# Search for a target transverse speed of sound among crystals of space group P4/nmm

Calculations with PBEsol in VASP are used to find which of 11 crystals of space group P4/nmm has a transverse speed of sound of 4.02 km/s to within 0.09 km/s, treating one candidate at a time.

The following table lists the candidates with their previously known mean atomic mass.

```
candidate  mean atomic mass (u)
CaMgSi                    30.82
BaMgGa                    77.12
YCuAs2                    75.57
Cr4AlGa                   50.78
KNaSe                     47.02
RbLiSe                    57.13
NbNO5                     26.70
TaNb                     136.93
CuW                      123.69
CsZnBi                   135.76
SrHF                      35.88
```

In earlier results for crystals of space group P4/nmm, the mean atomic masses and transverse speeds of sound mostly move in opposite directions: a higher mean atomic mass goes with a lower transverse speed of sound. The search draws on this. The search starts with CuW, for which the calculation gives 2.17 km/s. The result lies below the target. Moving to a lower mean atomic mass, the next candidate is KNaSe (47.02 u), which gives 2.09 km/s. Against the expected tendency, KNaSe takes the result further from the target. The mean atomic mass evidently does not determine the outcome alone, and the search goes on. Since the value falls short of the target, the next candidate should have a lower mean atomic mass. The calculation for NbNO5, whose mean atomic mass is 26.70 u, gives 4.23 km/s. On a linear estimate from the last two results, the target corresponds to a mean atomic mass of about 28.69 u. The nearest remaining candidate is CaMgSi, with 30.82 u. It gives 4.05 km/s. This lies within the tolerance, and the crystal is accordingly the one being looked for.